Biaxial strain in the (001) plane required for a chosen density in ZnCdTeSe (Pmm2)

Target: a density of 5.496 g/cm³ for ZnCdTeSe (Pmm2), to within 0.006 g/cm³, by varying the biaxial strain in the (001) plane. Calculations were done with PET-MAD-S 1.6 in UPET. Calculations can only be run at the following settings: 0, +1, +2 and +3 %.

At 0 % the result is 5.578 g/cm³. At this stage the value is too high. Given that stretching a crystal usually lowers its density, the next setting is +1 %, at 5.534 g/cm³. From the last two runs, a linear estimate gives roughly +1.9 %. The run at +2 %, the closest available, yields 5.493 g/cm³. That meets the tolerance, and the search finishes after three runs.